Using PBEsol in SIESTA 5.4.2, we searched for the biaxial strain in the (001) plane that brings the minimum direct gap of WMo3O12 (Pm) to 2.385 eV, with a tolerance of 0.030 eV. Structural relaxation had already been carried out with rVV10 before these values were calculated. The calculations could only be carried out at -2.4, -1.2, 0, +1.2 and +2.4 %, so the answer has to be read from these settings.

Our starting point was -1.2 %, where the calculation gave 2.033 eV. That was lower than wanted, but one run could not show which way to go, so we probed at -2.4 % as well and found 1.843 eV.

The last two runs, joined by a straight line, point to about +1.0 %. At +1.2 %, the nearest setting we could use, the calculation gave 2.374 eV. That is close enough to the target of 2.385 eV, and no further runs were needed.